The aim here is to find the strain along [001] under uniaxial stress that gives NaLiCu2Se2 (P4mm) a transverse strain of -0.352 %, within 0.070 %. All runs use PW91, in GPAW 26.7.0. The available runs are limited to -3, -1.5, +1.5 and +3 %.

The first setting is -3 %. It gives 0.773 %. The next run uses -1.5 % and gives 0.362 %. This choice follows from the last result, which was too high, and from the fact that a crystal that is stretched in one direction usually shrinks across it. A linear estimate from the last two runs puts the target near +1.1 %. The closest available setting is +1.5 %, which gives -0.317 %. This meets the target of -0.352 % within the tolerance. The search is complete.